At which biaxial strain in the (100) plane does the minimum direct gap of CsPbBrCl2 (P4/mmm) reach 1.40 eV, within 0.01 eV? Calculations with PBEsol in PySCF 2.15.1 answer this. All crystal structures had been relaxed with r2SCAN before these calculations. The calculations are limited to -3, -2, -1 and 0 %.

The run at 0 % comes first and gives 1.46 eV. Since the first run was already at an end of the range and came out too high, all remaining settings lie on one side. -2 % is next and gives 1.35 eV.

From a straight line through the last two runs, the estimate is -1.1 %. The run at -1 %, nearest to it, gives 1.41 eV. The result is within tolerance, which ends the search after three runs.